The aim is to locate the biaxial strain in the (0001) plane for which TaNbC (P3m1) has a strain normal to the plane of -0.57 %, accurate to 0.10 %, and UPET 0.3.1 calculations at the PET-MAD-S 1.6 level serve this purpose. In practice this question can only be addressed at -1.5, -0.75, +0.75 and +1.5 %, since these are the only settings at which runs are possible.

Starting at -1.5 %, one obtains 1.11 %. The result so far was too high, and since a crystal that is stretched in a plane usually gets thinner across it, the next run used +0.75 %, which gave -0.57 %. This lies within the tolerance, and the search ended there.